The mean nearest-neighbour distance of GaAgSO (P3m1) was calculated with SevenNet at the SevenNet-l3i5 level for several values of the pressure, until a value of 2.1305 Å was reached within 0.0030 Å. Runs can be performed only at the settings 0, 2.5, 5 and 7.5 GPa, and no intermediate values are accessible.

A first run at 0 GPa gave 2.1715 Å.

The value obtained so far was too high. Since pressure usually brings the atoms closer together, the search moved to 5 GPa, which gave 2.1306 Å.

This result agrees with the target within the tolerance, so that no further runs were required.